## A numerical search through crystals of space group P-62m for a wanted density of states near the Fermi level

The question is which of 13 crystals of space group P-62m has a density of states near the Fermi level of 0.330 states/eV per atom, within 0.020 states/eV per atom. I calculate the density of states near the Fermi level for one candidate at a time with LAK in VASP 6.6.1.

Earlier calculations give the following volume per atom for the candidates.

| candidate | volume per atom (Å³) |
|---|---|
| HfRhSi | 16.0 |
| Al2Pd | 15.3 |
| Pd6Si2Ge | 15.3 |
| YAlNi | 18.7 |
| ScRuGe | 16.7 |
| Al2Ir | 14.5 |
| ScTa5 | 20.1 |
| TaP | 18.3 |
| Ge | 20.0 |
| Ta2CrN3 | 11.1 |
| Si | 13.6 |
| HfAlNi | 15.9 |
| Pd2Si | 14.8 |

Earlier results for crystals of space group P-62m show that those with a larger volume per atom mostly have a higher density of states near the Fermi level. I use this to guide the choice of the next candidate.

For the first candidate, Al2Ir, the result is 0.215 states/eV per atom. The last value is too low. I continue with HfAlNi, whose volume per atom of 15.9 Å³ is larger, and get 0.349 states/eV per atom. With this crystal the target is met, and I end the search after two runs.